### Finding the biaxial strain in the (001) plane at which MnAlO3 (P-1) reaches a target band gap

The goal is a band gap of 1.31 eV for MnAlO3 (P-1), within 0.01 eV, by adjusting the biaxial strain in the (001) plane. The runs below were done with PBE in VASP. Only the following settings can be run: -2.4, -1.2, 0, +1.2 and +2.4 %.

The first run, at 0 %, gives 1.25 eV.

Too low so far. To see which way the value moves, a second run at +2.4 % is needed, and it gives 1.31 eV. That falls within the tolerance around the target, which ends the search.